# On the choice of strain along [111] under uniaxial stress for a given uniaxial stress of CaSO4 (F-43m)

At what strain along [111] under uniaxial stress does CaSO4 (F-43m) attain a uniaxial stress of 0.550 GPa, to within 0.050 GPa? Calculations with PBE in VASP 6.6.1 are used to answer this. Within this study, a crystal can be evaluated at -2, -1, +1 and +2 % only.

The first run, at -1 %, gives -0.234 GPa. So far the value is too low. It is known that more stretching needs more tensile stress. The search therefore moves to +1 %, and the result is 0.252 GPa. The last two results, joined by a straight line, point to about +2.2 %. Calculation at the nearest available setting, +2 %, returns 0.525 GPa. This is within the tolerance around the target, and no further runs are needed. The search required three runs in total.